The question is which of 10 crystals of space group R3m has an effective electron mass of 0.185 mₑ, to within 0.020 mₑ. We answer it with PBE calculations in CP2K, one candidate at a time. The table below lists the band gap of each candidate from earlier calculations.

| candidate | band gap (eV) |
|---|---|
| BaMgTi2O6 | 2.6 |
| MgZn3O4 | 1.0 |
| CsLiICl | 3.6 |
| Cd5Te4Se | 0.3 |
| Rb2PtBr3Cl3 | 1.5 |
| CdPbSe2 | 1.1 |
| Mg2HfTiO6 | 1.8 |
| Ga7AsP6 | 1.1 |
| Hf4SeS7 | 0.6 |
| BaSnO2 | 1.8 |

We rely on earlier results for crystals of space group R3m, in which a larger band gap mostly accompanies a larger effective electron mass, to select among the candidates. For CdPbSe2, the first candidate, we obtain an effective electron mass of 0.261 mₑ. Being above the target, this points to a crystal with a smaller band gap, and MgZn3O4, at 1.0 eV, yields 0.179 mₑ. This crystal is the one sought, and the search ends.